The aim is to find, among 10 crystals of space group P6_3mc, a crystal whose volume per atom is 12.9 Å³ to within 0.4 Å³. The volume per atom was computed with r2SCAN in the unnamed plane-wave code, one candidate at a time.

We list below the mean atomic mass of all candidates, which is known beforehand.

```
candidate  mean atomic mass (u)
TiTaAlC                    67.0
Ga2InP3                    57.9
NbAlWC                     78.9
Zn2CdSe3                   80.0
TaC                        96.5
TaAlMoC                    79.0
MgZn2O3                    33.8
La4MnS6O                   68.2
VSiC2                      25.8
TiAlMoC                    45.7
```

In earlier results for crystals of space group P6_3mc, the mean atomic mass and the volume per atom mostly rise together, so that a higher mean atomic mass goes with a larger volume per atom. We use this to pick candidates. A first calculation for Zn2CdSe3 gives 24.7 Å³. The value lies above the target. A crystal with a lower mean atomic mass is therefore next: VSiC2, whose mean atomic mass is 25.8 u. It gives 11.0 Å³. Fitting a straight line to the last two results gives a mean atomic mass of about 33.3 u for the target. The next candidate is MgZn2O3 (33.8 u), the nearest one remaining, which gives 11.8 Å³. From the last two results, a straight line suggests a mean atomic mass of about 44.8 u. The nearest candidate still available is TiAlMoC, with 45.7 u, and its result is 13.4 Å³. Taken together, the results so far and the rule that guided the search place the wanted crystal at a mean atomic mass between 33.8 u and 45.7 u. None of the candidates not yet computed falls within this interval, so the search ends here. The closest result was obtained for TiAlMoC, at 13.4 Å³.